The formation energy of HfSiO4 (P2) as a function of the share of Hf replaced by Zr

To determine the share of Hf replaced by Zr at which HfSiO4 (P2) attains a formation energy of -3.0200 eV/atom, within 0.0010 eV/atom, a series of PBEsol calculations was carried out in the unnamed code. Calculations are available only at 0, 33.3, 66.7 and 100 %, so the search is confined to these settings.

The search begins at 33.3 %, where the value is -3.0268 eV/atom. This is too low, and a single run does not show in which direction to move, so a second calculation is made at 100 %. It gives -3.0123 eV/atom. According to a linear estimate from the last two runs, the target lies near 65 %. At 66.7 %, the nearest setting available, the calculation yields -3.0201 eV/atom. This is close enough to the target of -3.0200 eV/atom, and the search ended after three runs.